Goal: a minimum optical phonon frequency of 92.4 cm⁻¹ for LiH2ClO (Cmcm), within 0.4 cm⁻¹, by tuning the biaxial strain in the (100) plane. Calculations: r2SCAN in the unnamed code. For this, I am restricted to runs at -0.75, 0, +0.75 and +1.5 %.

I started at −0.75 % and got 98.0 cm⁻¹.

My starting point was already at the end of the range, and the result there was too high. That leaves only one direction to go, so the next run was +0.75 %, which gave 92.6 cm⁻¹.

That matches 92.4 cm⁻¹ within tolerance. Done.